Calculations with PBEsol, performed in the unnamed plane-wave code, are used to determine the pressure at which AlNi (CsCl type) attains a volume per atom of 11.62 Å³, within 0.02 Å³. The setting can take only the values 0, 1.5, 3 and 6 GPa, and no others are available for calculation.

At 0 GPa, the first run yields 11.73 Å³. At this stage the result was too high. It is known that pressure lowers the volume per atom. Accordingly, the search moved to 3 GPa, where the calculated value was 11.53 Å³. Drawing a straight line through the two latest results gives about 1.7 GPa for the target. The run is made at 1.5 GPa, the nearest available setting, and yields 11.63 Å³. As this is within the tolerance of the target value, no further runs were made. The search required three runs.

The table below lists each run in the sequence in which it was performed.

| pressure (GPa) | volume per atom (Å³) |
|---|---|
| 0 | 11.73 |
| 3 | 11.53 |
| 1.5 | 11.63 |